We search for the biaxial strain in the (0001) plane at which the mean nearest-neighbour distance of Ti2O (CdI2 type) equals 2.149 Å within 0.002 Å, using GFN1-xTB in tblite 0.8.0. Runs can only be done at -4.5, -3, -1.5 and 0 %. Nothing in between is available.

The search begins at 0 %, with a result of 2.162 Å. The value so far is too high. Since stretching a crystal usually moves its atoms apart, the next run moves to -3 %, which gives 2.139 Å. The linear estimate from the last two runs puts the target near -1.7 %. We run at -1.5 %, the closest setting, and obtain 2.150 Å. This meets the tolerance, which ends the search after three runs.